**Defect formation energy target across point defects in crystals that contain cadmium**

Target: defect formation energy of 0.436 eV, tolerance 0.100 eV, among 13 point defects in crystals that contain cadmium. Defect formation energy is computed per candidate, using PET-MAD-S 1.6 in UPET 0.3.1. Earlier calculations supply maximum shift of a host atom for all candidates, listed below.

| candidate | crystal structure | defect | max. shift of a host atom (Å) |
|---|---|---|---|
| CdHgTeSe | P3m1 | Hg vacancy, cell of 35 atoms | 0.3 |
| Cd4TeSe2S | P3m1 | Cd vacancy (next to 3 Se and 1 Te), cell of 31 atoms | 0.3 |
| CaZn4CdGe2 | R-3m | Ge vacancy, cell of 31 atoms | 0.2 |
| Lu2CdS4 | spinel | S-on-Cd antisite, cell of 28 atoms | 0.3 |
| SrCd2Sb2 | P-3m1 | H interstitial, cell of 46 atoms | 0.4 |
| Mg3CdTeS3 | P3m1 | Te vacancy, cell of 31 atoms | 1.0 |
| CdPd5As | P4/mmm | Pd vacancy (12-fold site), cell of 27 atoms | 0.1 |
| Zn2CdHgS4 | P3m1 | Zn-on-Cd antisite, cell of 32 atoms | 0.2 |
| CdPbTeSe | R3m | Te-on-Se antisite, −0.5% biaxial strain in the (0001) plane, cell of 28 atoms | 0.1 |
| Na2Cd3S4 | P-43m | Na interstitial, cell of 37 atoms | 0.2 |
| Cd2TeS | R3m | Te-on-S antisite (site 1 of 2), cell of 32 atoms | 0.3 |
| Li2CdGe | Heusler | Cd vacancy, cell of 31 atoms | 0.2 |
| GaCd2AgSe4 | Pmn2_1 | Se vacancy (site 2 of 3), cell of 31 atoms | 1.2 |

The choice follows a trend seen before in point defects in crystals that contain cadmium. A larger maximum shift of a host atom there mostly means a higher defect formation energy.

The first crystal calculated is the Cd vacancy in Cd4TeSe2S, with a defect formation energy of 2.929 eV. Result too high. Next candidate the Te-on-Se antisite in CdPbTeSe, maximum shift of a host atom 0.1 Å, smaller than before. Result 0.398 eV. This crystal meets the target within tolerance. The search stops here.